### A crystal with a set effective hole mass, chosen from crystals that contain zinc

This section searches 14 crystals that contain zinc for one whose effective hole mass is 0.9 mₑ, within 0.1 mₑ. Each candidate is calculated in turn with PBEsol in Quantum ESPRESSO. Earlier calculations give the following band gap for each of the candidates.

```
candidate     structure  band gap (eV)
Ta2ZnO6        P4_2/mnm          2.856
ZnBeS2            P-4m2          2.931
Mg3ZnSi4N8           P1          3.711
CaZnC2O6            R-3          4.039
Zn2Be2Te2SeS       P3m1          0.984
Zn4PbSe5            R3m          0.616
ScZn2S3F          P-6m2          1.604
ZnPbTe2             R3m          0.392
ZnAlPS              R3m          1.974
Zn2BeS3            P3m1          2.745
MgZn3CdTe5          R3m          0.943
Ca2ZnCl2O2       I4/mmm          1.932
MgZn3Hg2Te6          Cm          0.384
Mg2ZnO3          I4/mmm          2.371
```

In earlier results for crystals that contain zinc, a larger effective hole mass is mostly found together with a larger band gap. This helps in picking the next candidate.

The first candidate is CaZnC2O6, and its effective hole mass comes out as 2.2 mₑ. This is too high, so a crystal with a smaller band gap is next: ScZn2S3F, whose band gap is 1.604 eV. It gives 0.6 mₑ. The last two results, joined by a straight line, point to a band gap of about 2.061 eV. Running ZnAlPS (1.974 eV), the nearest remaining, gives 0.4 mₑ. With ZnAlPS, the result moved in the wrong direction, so the band gap does not fully determine the outcome. The search continues from here. With the value too low, a candidate with a larger band gap follows. Ta2ZnO6, whose band gap is 2.856 eV, gives 1.9 mₑ. According to a straight line through the last two results, a band gap of about 2.268 eV should meet the target. The closest of the remaining crystals is Mg2ZnO3, with 2.371 eV, which gives 0.8 mₑ. The crystal therefore meets the condition, and no further candidates need to be checked.